The aim here is to find the pressure for which ZnS (P6_3mc) has a density of 4.285 g/cm³, within 0.010 g/cm³, using r2SCAN calculations in the unnamed code. Runs are limited to 0, 1.5, 3 and 4.5 GPa, and no intermediate settings are available.

The first run, at 0 GPa, gives 4.134 g/cm³. Physically, pressure raises the density. As the value so far is too low, the next run was made with 3 GPa, which yields 4.283 g/cm³. This agrees with the target of 4.285 g/cm³ within the tolerance, and the search ends after two runs.